# Identification of a crystal with a specified electron affinity among sheets that contain sulfur

From a set of 8 sheets that contain sulfur, a crystal with an electron affinity of 4.98 eV, allowing a deviation of 0.04 eV, is to be found. Each candidate is calculated individually in Quantum ESPRESSO at the rVV10 level. The geometries are those obtained from an earlier relaxation with PBE+D3(BJ).

The following table lists the band gap of every candidate, as known from earlier calculations.

| candidate | form | band gap (eV) |
|---|---|---|
| SnS2 | turned 180°, S over S | 1.37 |
| WMoS4 | single layer | 1.79 |
| WS2 | single layer | 1.94 |
| PtS2 | 3 layers | 0.57 |
| Sb2S3 | 2 layers | 1.03 |
| HfSeS | single layer | 0.78 |
| Mo2Se3S | 2 layers | 0.95 |
| MoS2 | single layer | 1.79 |

For sheets that contain sulfur, it is known from earlier results that a larger band gap is mostly accompanied by a smaller electron affinity. This trend is used to select the next candidate.

A first calculation is made for WS2, yielding 3.87 eV. This result is below the target, so a crystal with a smaller band gap is taken next: Mo2Se3S, whose band gap is 0.95 eV. It gives 4.00 eV. A smaller band gap is sought in the next candidate because the last result lies below the target. This leads to PtS2, with 0.57 eV, which gives 4.99 eV. The search ends here, since this crystal reaches the target of 4.98 eV within the tolerance after three runs.